Finding a crystal with a chosen Debye temperature among crystals that contain hafnium

Among 14 crystals that contain hafnium, we seek one whose Debye temperature equals 569.14 K within 10.00 K, evaluating the candidates one after another with PET-OMAD-S in UPET. Earlier calculations provide the volume per atom for every candidate, as summarised below.

<table>
<tr><th>candidate</th><th>structure</th><th>volume per atom (Å³)</th></tr>
<tr><td>ZrHf3Si4</td><td>Pm</td><td>16.86</td></tr>
<tr><td>Hf5Nb2N7</td><td>C2/m</td><td>11.16</td></tr>
<tr><td>ZrHf3</td><td>Imm2</td><td>21.89</td></tr>
<tr><td>HfTaN</td><td>P4/nmm</td><td>14.15</td></tr>
<tr><td>Na2HfMoO6</td><td>R3</td><td>11.95</td></tr>
<tr><td>Hf3CN2</td><td>P6_322</td><td>11.68</td></tr>
<tr><td>HfTi2TaN4</td><td>P3m1</td><td>10.10</td></tr>
<tr><td>ZrHfTi2S8</td><td>C2/m</td><td>20.40</td></tr>
<tr><td>HfPdPb</td><td>half-Heusler</td><td>21.50</td></tr>
<tr><td>ZrHf2MoN4</td><td>P-6m2</td><td>11.37</td></tr>
<tr><td>HfCu</td><td>R-3m</td><td>17.06</td></tr>
<tr><td>HfTiVN3</td><td>P3m1</td><td>9.75</td></tr>
<tr><td>HfAlPd2</td><td>Heusler</td><td>16.02</td></tr>
<tr><td>HfMoAs2</td><td>Imm2</td><td>17.37</td></tr>
</table>

Since earlier results for crystals that contain hafnium show a larger volume per atom mostly accompanying a lower Debye temperature, the search among them relied on this tendency.

The search starts with Hf5Nb2N7, for which the Debye temperature is 504.38 K.

The value falls short of the target, so the next candidate has a smaller volume per atom. This is HfTiVN3, with 9.75 Å³, and it gives 610.19 K.

A linear estimate from the last two results places the target near a volume per atom of 10.30 Å³, so we take HfTi2TaN4, the closest remaining candidate at 10.10 Å³, which yields 570.51 K.

Since this result lies within the tolerance, the crystal is the one sought, and no further candidates were needed.